Question: at which strain along [010] under uniaxial stress does the uniaxial stress of TiTa2WSi4 (Pmm2) reach 1.195 GPa, within 0.200 GPa? Calculations with PBE in Quantum ESPRESSO 7.5 answer it. Runs are possible only at -1, -0.5, +0.5 and +1 %.

The first run, at -1 %, gives -1.609 GPa.

The value so far is too low. Since more stretching needs more tensile stress, the next run uses +0.5 %. It gives 1.055 GPa.

With this result inside the tolerance, the search ends. It takes two runs in all.